Locating a crystal with a specified minimum direct gap among crystals of three elements

The question was which of 13 crystals of three elements had a minimum direct gap of 2.451 eV, within 0.100 eV. The minimum direct gap was calculated for one candidate at a time with r2SCAN in the unnamed code.

Before the search, the volume per atom of every candidate was available from earlier work, and these values were tabulated as follows.

```
candidate	volume per atom (Å³)
PbSeO3 (P2_1/m)	15.976
InCuO2 (R-3m)	13.671
TaAlO4 (Cmc2_1)	11.862
MgZn3S4 (P3m1)	20.325
AlGa5As6 (R3)	22.776
ZrHfO4 (P2_1/c)	12.712
CuAgI2 (P3m1)	31.052
Ca4Bi2O (I4/mmm)	26.446
In7As6P (R3m)	28.095
NbBiO4 (Cmmm)	14.121
CdPbS2 (I4/mcm)	22.750
LaLuO3 (P-6m2)	19.982
Si5GeC6 (P3m1)	10.589
```

In selecting candidates, I relied on the trend found earlier for crystals of three elements: those with a larger volume per atom mostly showed a smaller minimum direct gap. First, In7As6P was calculated, with a result of 0.177 eV. The result was too low. A candidate with a smaller volume per atom was therefore chosen, PbSeO3 at 15.976 Å³, and it gave 3.451 eV. A straight line through the last two results gave about 19.678 Å³ for the volume per atom at the target. The candidate left closest to this was LaLuO3, at 19.982 Å³, and it gave 2.518 eV. This crystal therefore matched the target of 2.451 eV, and the search was complete after three runs.